Which of the films that contain silicon has the wanted work function

The search covers 13 films that contain silicon. Goal: a work function of 4.667 eV, within 0.040 eV. Each candidate is run separately with PBE in VASP.

The mean nearest-neighbour distance of every candidate is known from earlier calculations and listed below.

| candidate | crystal structure | film | mean nearest-neighbour distance (Å) |
|---|---|---|---|
| Sc2Pt3Si2(010) | Pbam | 8.7 Å | 2.553 |
| ZrPtSi(110) | half-Heusler | 6.5 Å | 2.553 |
| WMoSi4(110) | Cmme | 7.9 Å | 2.475 |
| TiSiGe(001) | C2/c | 4.4 Å | 2.529 |
| Ti2PdPtSi4(010) | – | 13 Å, Pd at the surface | 2.500 |
| NiPdRuSi6(100) | I4mm | 3.9 Å | 2.361 |
| CoIrSi2(001) | P2_1 | 9.3 Å | 2.358 |
| CoNi2Si6(10-10) | P-3m1 | 13.2 Å | 2.302 |
| Si2GeSnC2(010) | Cm | 5.2 Å | 1.994 |
| HfTiMo2Si4(100) | – | 8 Å, Hf at the surface | 2.462 |
| Ni2SiGe(010) | Pmn2_1 | 16.0 Å | 2.327 |
| W2Si3Ge(010) | Amm2 | 4.6 Å | 2.571 |
| NiPdSi2(100) | P2_1 | 9.1 Å | 2.372 |

Among films that contain silicon, those with a larger mean nearest-neighbour distance mostly have a smaller work function, according to earlier results. The choice follows that.

1. Starting with Ti2PdPtSi4(010) gives 4.470 eV.
2. To bring the value up, the next candidate has a smaller mean nearest-neighbour distance: HfTiMo2Si4(100) (2.462 Å). It returns 4.008 eV.
3. The result for HfTiMo2Si4(100) moved away from the target, against the rule of thumb. Mean nearest-neighbour distance is not all that counts. To bring the value up, the next candidate has a smaller mean nearest-neighbour distance: CoNi2Si6(10-10) (2.302 Å). It returns 4.756 eV.
4. The last two points suggest, on a straight line, a mean nearest-neighbour distance of about 2.321 Å. With 2.327 Å, Ni2SiGe(010) is the closest remaining choice, giving 4.641 eV.

This is the crystal that was looked for.